We want to know at which share of Sn replaced by Pb the mean nearest-neighbour distance of CsSnI3 (cubic perovskite) comes to 3.337 Å, allowing a deviation of 0.001 Å. Calculations with PBEsol in VASP give the answer. Keep in mind that the settings are fixed in advance. Only 0, 25, 50, 75 and 100 % can be used.

The first run, at 0 %, gives 3.335 Å. The first run was made at an extreme setting, and the result was below the target. This leaves settings on one side only. We therefore try 25 % next and obtain 3.337 Å. That is close enough to 3.337 Å, and no further runs are needed.